### Band gap across crystals of space group C2/m: looking for a match to the target

Which of 10 crystals of space group C2/m has a band gap of 1.0 eV, within 0.2 eV? The band gap was calculated with r2SCAN+rVV10 in VASP, one candidate at a time. Be aware that the structures were not relaxed with the same method. The relaxation was done earlier with PBE+D3(BJ).

The candidates are listed below together with their mean atomic mass, which was already available.

```
candidate,mean atomic mass (u)
ZrHf4S10,75.05
AsP2,45.62
Pt3Se4S2,107.25
Bi2Sb2Te3S3,114.05
Ti2SiTe6,98.82
Pt2Se3S,109.86
HfSnS4,70.91
Mg2ZnCl6,36.30
InSbTe3,123.88
GeSnF8,34.33
```

Among crystals of space group C2/m, a higher mean atomic mass has mostly gone with a smaller band gap in earlier results, and the search uses this.

Starting with Bi2Sb2Te3S3, the calculated band gap is 0.3 eV.

That is too low, so a crystal with a lower mean atomic mass comes next: Ti2SiTe6, with a mean atomic mass of 98.82 u. It gives 0.0 eV.

With Ti2SiTe6 the value went the wrong way, contrary to the rule of thumb. Clearly the mean atomic mass does not decide everything, and the search goes on. Since the value is too low, the next candidate should have a lower mean atomic mass. That is ZrHf4S10, at 75.05 u, and it yields 1.1 eV.

That matches the target of 1.0 eV, and the search ends with this crystal.